This section looks for an effective electron mass of 0.115 mₑ among 12 crystals that contain indium, with a tolerance of 0.010 mₑ. Calculations use GLLB-SC in GPAW and are done one by one. Structures were taken from an earlier relaxation with PBEsol. For each candidate, the band gap from earlier calculations is shown in the table.

| candidate | structure | band gap (eV) |
|---|---|---|
| Al2GaInSe6 | Pm | 1.97 |
| KInTe2 | I4/mcm | 1.83 |
| AlInO3 | R3 | 4.72 |
| YSc2In2N5 | Immm | 2.84 |
| Al2InN3 | I-4m2 | 3.12 |
| Al2GaIn3As3P3 | Cm | 1.97 |
| GaInP2 | R3m | 1.48 |
| In2SiGeO7 | Cm | 4.89 |
| LiInO2 | I4_1/amd | 3.80 |
| GaIn3P4 | P-43m | 1.71 |
| ScInN2 | P3m1 | 2.66 |
| AlInS3 | R3c | 3.28 |

The choice is guided by earlier results for crystals that contain indium. In these, the effective electron mass is mostly larger where the band gap is larger.

The first candidate is In2SiGeO7. Its effective electron mass comes out at 0.358 mₑ. The result exceeds the target. We move to Al2InN3, with a smaller band gap of 3.12 eV, and get 0.244 mₑ. Too high. Next is Al2GaInSe6, whose band gap is smaller at 1.97 eV. The result is 0.308 mₑ. The result for Al2GaInSe6 moved away from the target, against the rule of thumb. The band gap is not all that counts. The search continues. To bring the value down, a crystal with a smaller band gap is chosen. This is GaInP2 (1.48 eV), which gives 0.119 mₑ. This crystal matches the target. No further candidates are needed.